## Finding the strain along [110] under uniaxial stress that gives HfGeO4 (I4_1/a) a target minimum direct gap

The task was to determine at which strain along [110] under uniaxial stress HfGeO4 (I4_1/a) has a minimum direct gap of 4.02 eV to within 0.01 eV. I answered it with PBE runs in CP2K. I can only run calculations at the following settings: 0, +0.75, +1.5 and +2.25 %.

I started at 0 % and obtained 4.11 eV.

Because the first result was too high at the extreme setting, only one side of the range is left to search. I took +0.75 % next and obtained 4.07 eV.

From a straight line through the last two runs I expected the target near +1.69 %. The run at +1.5 %, the nearest setting, gave 4.02 eV.

The result lies within the tolerance of the target, so no further runs are needed.